This section shows how to search a set of 15 crystals that contain gallium for a formation energy of −0.29 eV/atom, within 0.04 eV/atom. The formation energy of each candidate is calculated in turn with PBEsol in VASP 6.6.1. Before we begin, it is helpful to see the mean nearest-neighbour distance of each candidate. The values in the table come from earlier calculations.

| candidate | mean nearest-neighbour distance (Å) |
|---|---|
| Ca3GaN3 (P4/mmm) | 2.098 |
| GaNi3Ag3Bi (Pmm2) | 2.562 |
| KZn2Ga (F-43m) | 2.995 |
| Al3GaP4 (Cc) | 2.364 |
| Cs4VGaAs4 (I222) | 2.820 |
| GaNi9Ge2 (P-3m1) | 2.488 |
| Sc2AlGa3P3N3 (Cm) | 2.059 |
| Ga2In4SbAs5 (C2) | 2.572 |
| ScAlGa2N4 (Cmmm) | 2.080 |
| AlGa3InP5 (R3m) | 2.370 |
| AlGa3Bi4 (P-43m) | 2.743 |
| Ga7SbAs2P4 (Cm) | 2.384 |
| YAlGaBiO6 (R3) | 1.996 |
| AlGaNi2 (Heusler) | 2.482 |
| GaTlTe2 (P4/mmm) | 3.098 |

It helps to know a trend seen in earlier results for crystals that contain gallium: a larger mean nearest-neighbour distance usually comes with a higher formation energy. We rely on this trend when picking candidates.

A first calculation is made for GaNi3Ag3Bi. The result is 0.12 eV/atom.

Since the value is too high, the next candidate should have a smaller mean nearest-neighbour distance. We take AlGa3InP5 (2.370 Å) and find −0.38 eV/atom.

A linear estimate from the last two results suggests a mean nearest-neighbour distance of roughly 2.405 Å. Among those left, Ga7SbAs2P4 is the nearest, at 2.384 Å. Its result is −0.31 eV/atom.

This is the crystal we were looking for, and the search ends here after three runs.